### Controlling the in-plane stress of NaYAsBr (R3m) with the biaxial strain in the (0001) plane

The question is at which biaxial strain in the (0001) plane the in-plane stress of NaYAsBr (R3m) reaches -1.69 GPa, within 0.20 GPa. I answered it with LDA calculations in the unnamed plane-wave code. Runs are restricted to the following settings: -2, -1, +1 and +2 %.

The first run, at +1 %, gives 0.84 GPa.

So far the value is too high. The next setting follows from the fact that more stretching needs more tensile stress, which points to -2 %. Its result is -1.82 GPa. That is within the tolerance, so the search stops here.